Goal: a density of 10.456 g/cm³ for HfO2 (P2_1/c), within 0.030 g/cm³, by varying the biaxial strain in the (010) plane. All runs use PBE in the unnamed code. The available settings are -4.5, -3, -1.5 and 0 %. Runs at other settings are not possible.

Run 1 at 0 %: 9.850 g/cm³. So far the value is too low. Given that stretching a crystal usually lowers its density, −1.5 % is run next and produces 10.034 g/cm³. The linear estimate from the last two runs is about −4.9 %. The next run uses the nearest available setting, −4.5 %, and gives 10.454 g/cm³. With this result inside the tolerance, the search for 10.456 g/cm³ is complete.